Target: a volume per atom of 25.24 Å³ within 0.50 Å³. Candidates: 12 crystals of space group Pm. Calculations: revPBE, SIESTA, one at a time. Already available for all candidates is the mean atomic mass:

| candidate | mean atomic mass (u) |
|---|---|
| Co4Si3Ge | 49.1 |
| ZrHf3Si2Ge2 | 103.5 |
| Co3PtSi3Ge | 66.1 |
| TiPdPt2Si4 | 82.1 |
| Zn2PbBi | 136.7 |
| Zn2SnPb | 114.2 |
| Ni3PdGe4 | 71.6 |
| BeCd2HgSe4 | 93.8 |
| Ni2PdPtSi4 | 66.4 |
| Ni3Ag2PdSn2 | 92.0 |
| ZrV3Si2Ge2 | 55.7 |
| ZrTi2PtSi4 | 61.8 |

In earlier results for crystals of space group Pm, the volume per atom is mostly larger where the mean atomic mass is higher. This is used to select among the candidates.

First, ZrTi2PtSi4. Result: 16.25 Å³. Below the target, so the choice moves to a higher mean atomic mass. Zn2SnPb (114.2 u) gives 23.69 Å³. The result falls short of the target. Next: Zn2PbBi, whose mean atomic mass is higher (136.7 u). Result: 25.09 Å³. The result matches the target 25.24 Å³, so this is the crystal looked for. The search stops after three runs.